### Matching a wanted density among crystals that contain iodine

In this exercise we look among 12 crystals that contain iodine for one with a density of 3.967 g/cm³, within 0.090 g/cm³. The density is calculated for one candidate at a time with PBEsol in VASP.

The following table shows the known mean atomic mass of all candidates.

| candidate | structure | mean atomic mass (u) |
|---|---|---|
| TlI | CsCl type | 165.6 |
| Li3SI | Pm-3m | 36.0 |
| KMgI3 | cubic perovskite | 88.8 |
| CsI | Pm | 129.9 |
| MgI2 | CdI2 type | 92.7 |
| NaPbI3 | cubic perovskite | 122.2 |
| RbCdI3 | cubic perovskite | 115.7 |
| NaI | CsCl type | 74.9 |
| BeAsI5 | P4/mmm | 102.6 |
| MgI | wurtzite | 75.6 |
| FeI2 | CdI2 type | 103.2 |
| ZnSnI6 | Fm-3m | 118.2 |

Earlier results for crystals that contain iodine show that those with a higher mean atomic mass mostly have a higher density, and we use this to guide the choice of candidates.

Our first choice is MgI. Its density is 3.708 g/cm³. The result lies below the target. Following the rule of thumb, we pick a crystal whose mean atomic mass is higher, namely KMgI3 (88.8 u), and obtain 3.877 g/cm³. The search among the crystals is complete, since this one meets the target of 3.967 g/cm³.